12 platinum-doped crystals are candidates. Target substitution energy: 0.9 eV, within 0.1 eV. Each is calculated in turn with PBEsol in the unnamed plane-wave code. From earlier calculations, the candidates have the following distances to the site's neighbours.

```json
[
  {"candidate": "NiSi", "crystal structure": "P2_13", "defect": "Pt-doped, cell of 32 atoms", "mean distance to neighbours (Å)": 2.50},
  {"candidate": "V3Co", "crystal structure": "Pm-3n", "defect": "Pt-doped, cell of 32 atoms", "mean distance to neighbours (Å)": 2.63},
  {"candidate": "Nb3Au2", "crystal structure": "I4/mmm", "defect": "Pt-doped, cell of 25 atoms", "mean distance to neighbours (Å)": 3.00},
  {"candidate": "In7Pd3", "crystal structure": "Im-3m", "defect": "Pt-doped, cell of 40 atoms", "mean distance to neighbours (Å)": 2.79},
  {"candidate": "NiMoP", "crystal structure": "P-62m", "defect": "Pt-doped, cell of 27 atoms", "mean distance to neighbours (Å)": 2.63},
  {"candidate": "CuSbS2", "crystal structure": "Pnma", "defect": "Pt-doped, cell of 32 atoms", "mean distance to neighbours (Å)": 2.44},
  {"candidate": "GeO2", "crystal structure": "P4_2/mnm", "defect": "Pt-doped, cell of 24 atoms", "mean distance to neighbours (Å)": 1.97},
  {"candidate": "Ti2Pd", "crystal structure": "I4/mmm", "defect": "Pt-doped, cell of 27 atoms", "mean distance to neighbours (Å)": 2.71},
  {"candidate": "CaAl8Au4Si", "crystal structure": "P4mm", "defect": "Pt-doped, cell of 28 atoms", "mean distance to neighbours (Å)": 2.48},
  {"candidate": "BaNiO2", "crystal structure": "Cmcm", "defect": "Pt-doped, cell of 32 atoms", "mean distance to neighbours (Å)": 2.03},
  {"candidate": "MgRh6As4", "crystal structure": "P-6m2", "defect": "Pt-doped, cell of 33 atoms", "mean distance to neighbours (Å)": 2.54},
  {"candidate": "NbNiSi", "crystal structure": "half-Heusler", "defect": "Pt-doped, cell of 24 atoms", "mean distance to neighbours (Å)": 2.58}
]
```

For platinum-doped crystals, earlier results link a larger distance to the site's neighbours mostly to a lower substitution energy, which guides the next choice.

Start with Pt-doped In7Pd3. Its substitution energy is −0.1 eV. The result is too low, so Pt-doped MgRh6As4 follows, its distance to the site's neighbours smaller at 2.54 Å. Result 0.4 eV. The value lies below the target, and a candidate with a smaller distance to the site's neighbours is taken: Pt-doped CuSbS2 (2.44 Å), which gives 1.0 eV. That meets the target. The search ends with this crystal after three runs.